Among 12 crystals that contain lutetium, a crystal with a formation energy of -1.04 eV/atom (tolerance 0.10 eV/atom) was sought. Each candidate was calculated in turn with PBE in VASP 6.6.1. The mean nearest-neighbour distance of each candidate was already known from earlier calculations and is listed below.

\begin{tabular}{lrr}
\hline
candidate & structure & mean nearest-neighbour distance (Å) \\
\hline
LuYV2O8 & I-4m2 & 1.8157 \\
CsLuTeSe & Pmm2 & 2.9651 \\
LaLuSn6 & P4/mmm & 3.3123 \\
KLuTaAlO6 & P4mm & 2.0660 \\
LuTiTeO6 & P312 & 2.0286 \\
LaLuGa2O6 & P4/mmm & 2.0858 \\
Cs2LaLuS4 & C2/m & 2.9480 \\
Lu4TiSe4O4 & C2/m & 2.3077 \\
LuTlTe2 & R-3m & 3.1636 \\
LuSc3O6 & R3 & 2.0881 \\
La3LuO6 & Cm & 2.3011 \\
Lu3ZrS4 & Pm-3m & 2.6762 \\
\hline
\end{tabular}

Previous results for crystals that contain lutetium had shown that a larger mean nearest-neighbour distance was mostly accompanied by a higher formation energy, and the next pick was based on this.

1. The first candidate was Lu4TiSe4O4, with a formation energy of -2.66 eV/atom.
2. With the result too low, the search moved to a larger mean nearest-neighbour distance: LuTlTe2 (3.1636 Å), which gave -1.00 eV/atom.

This crystal matched the requirement, and the search ended after two runs.